Share of As replaced by P and the lattice parameter b of VCrAs2 (Pmc2_1)

We seek the share of As replaced by P for which the calculated lattice parameter b of VCrAs2 (Pmc2_1) equals 6.1302 Å within 0.0010 Å. All runs use PBEsol in the unnamed plane-wave code. The admissible settings are 0, 6.25, 12.5 and 25 %, and no values between them are computed.

We begin at 0 %, which yields 6.1509 Å. An extreme setting was used first, and the value it produced is above the target. Because no setting lies further out, the search proceeds inward to 6.25 %, which gives 6.1424 Å. A straight line through the last two runs reaches the target at about 15.2 %. The nearest available setting is 12.5 %, which gives 6.1307 Å. This meets the target of 6.1302 Å within the tolerance. The search is complete.